For HfSiGeN4 (Cm), we look for the biaxial strain in the (001) plane that gives a strain normal to the plane of -0.95 %, to within 0.20 %. Each run is a PBE calculation in Quantum ESPRESSO 7.5. We can carry out runs at -2.4, -1.2, +1.2 and +2.4 % and at no other settings.

Starting at +2.4 %, we find -2.19 %.

So far the value is too low. Physics gives a clear hint here: a crystal that is stretched in a plane usually gets thinner across it. Following that hint, we move to -1.2 % and obtain 0.91 %.

A linear estimate from the last two runs puts the target near +1.0 %. The nearest setting we can use is +1.2 %, and it gives -1.02 %.

This meets the tolerance, and no further runs are needed.